# Finding the biaxial strain in the (0001) plane that gives ZrPCl (P3m1) a wanted maximum zone-centre phonon frequency without LO shift

Question: at what biaxial strain in the (0001) plane is the maximum zone-centre phonon frequency without LO shift of ZrPCl (P3m1) equal to 340.98 cm⁻¹, within 2.00 cm⁻¹? Method: PBE+D3(BJ) calculations with GPAW 26.7.0. The choice is limited to -2.4, -1.2, 0, +1.2 and +2.4 %, the only settings at which runs can be made.

A first run at 0 % gives 357.57 cm⁻¹. That is too high, and one run does not show which way to go, so we try −2.4 %. It gives 373.41 cm⁻¹. Draw a straight line through the last two results: it hits the target near +2.5 %. The nearest setting we can use is +2.4 %, and it gives 340.25 cm⁻¹. The result is within the tolerance, so no more runs are needed. The search took three runs.